Which of 11 crystals of space group I4/mcm has a mean nearest-neighbour distance of 2.23 Å, within 0.02 Å, is determined with PBEsol in Quantum ESPRESSO, the mean nearest-neighbour distance being calculated for one candidate at a time. The mean atomic mass of each candidate is already known and is listed below.

| candidate | mean atomic mass (u) |
|---|---|
| MgSnO3 | 38 |
| SrMnO3 | 38 |
| Al2Cu | 39 |
| Zr2Si | 70 |
| CaSnO3 | 41 |
| CrAgF3 | 43 |
| SrSnO3 | 51 |
| CaPdF4 | 37 |
| Co2Ir | 103 |
| KHF2 | 20 |
| K3ZnH5 | 21 |

It is known from earlier results for crystals of space group I4/mcm that the mean nearest-neighbour distance is mostly larger when the mean atomic mass is higher. The search is directed accordingly. A mean nearest-neighbour distance of 2.13 Å is obtained for the first candidate, CrAgF3. This is too low, so a crystal with a higher mean atomic mass is taken next: SrSnO3, with 51 u. It gives 2.16 Å. With a straight line through the last two results, the target is placed at a mean atomic mass of about 70 u. Of the candidates left, Zr2Si is nearest, at 70 u, and the result is 2.74 Å. The search was stopped after three runs. A mean atomic mass between 51 u and 70 u is indicated for the wanted crystal, but none of the remaining candidates lies in that interval. The nearest value, 2.16 Å, was found for SrSnO3.